# Screening crystals that contain lithium by minimum direct gap

The task: find, among 13 crystals that contain lithium, a crystal whose minimum direct gap is 4.510 eV, within 0.100 eV. Each candidate gets its own r2SCAN calculation in VASP. For each candidate, the table gives the known mean atomic mass.

| candidate | structure | mean atomic mass (u) |
|---|---|---|
| Li2Ta2CdO7 | I4/mmm | 50.02 |
| Ba2SrCaLi4Bi4 | C2/m | 105.50 |
| Li2GeO3 | Cmc2_1 | 22.42 |
| NaLiO2 | P6_3/mmc | 15.48 |
| LiMoBiO6 | Imma | 45.32 |
| Li3NbO4 | I-43m | 22.22 |
| KLiNb2O6 | C2 | 32.78 |
| Li3In2CoO6 | C2/m | 33.78 |
| LiScO2 | Pnma | 20.97 |
| LiYTi2O6 | Pmn2_1 | 28.76 |
| Li3ClO | Pm-3m | 14.45 |
| Li4IN | R-3m | 28.11 |
| Li3AgSe2 | R-3m | 47.77 |

For crystals that contain lithium, earlier results link a higher mean atomic mass to a smaller minimum direct gap in most cases. We let this steer the search.

The first candidate is Li3In2CoO6. It gives 2.202 eV.

The value is too low. Next comes Li3ClO, whose mean atomic mass of 14.45 u is lower, and it gives 5.609 eV.

A straight line through the last two results puts the target at a mean atomic mass of about 20.69 u. Of the candidates left, LiScO2 comes nearest (20.97 u), and it gives 4.878 eV.

Linear estimate: a mean atomic mass of about 24.25 u. Among the remaining crystals, Li2GeO3 (22.42 u) comes nearest, and its result is 4.563 eV.

With this crystal the search is complete after four runs, since it is the one we are looking for.